Goal: a minimum direct gap of 1.00 eV, with a tolerance of 0.06 eV. Candidates: 9 crystals that contain antimony. Method: PBEsol0 in VASP 6.6.1, one crystal per run. Before these calculations, all structures had been relaxed with PBEsol. For all candidates, the mean atomic mass is available beforehand:

```
candidate          mean atomic mass (u)
Al3SbAsP (Imm2)                      51
Al2InSb2As (P3m1)                    81
Ge3Sb4 (P31c)                       101
Ga3SbAsP (Imm2)                      73
GaSb (wurtzite)                      96
In3SbAsP (Imm2)                      95
In4Sb3As (P-4m2)                    112
K5CuSb2 (R-3m)                       63
In4Sb3P (P-4m2)                     107
```

For crystals that contain antimony, a higher mean atomic mass has mostly come with a smaller minimum direct gap in earlier results, and the choice uses this.

1. Ge3Sb4 comes first, with a minimum direct gap of 0.77 eV.
2. To bring the value up, the next candidate has a lower mean atomic mass: In3SbAsP (95 u). It returns 1.00 eV.

This is the crystal that was looked for.